The aim was to find the strain along [010] under uniaxial stress at which the volume per atom of Si3Ge2C (Imm2) came to 18.106 Å³, within 0.020 Å³. The runs used GFN1-xTB in tblite. Only a fixed set of settings was available for the simulations: -2, -1, 0, +1 and +2 %.

Starting at 0 %, the calculation returned 18.225 Å³. The value so far was too high. Since stretching a crystal usually gives it more volume, the next run used -2 %, which gave 18.062 Å³.

A straight line through the last two runs reached the target at about -1.5 %. The nearest available setting was -1 %, which gave 18.146 Å³. No setting hit the mark. The neighbours -2 % and -1 % bracketed 18.106 Å³, yet both missed by more than the tolerance allowed. Of the two, -1 % came closest, with 18.146 Å³, and a straight line through both results crossed the target near -1.5 %.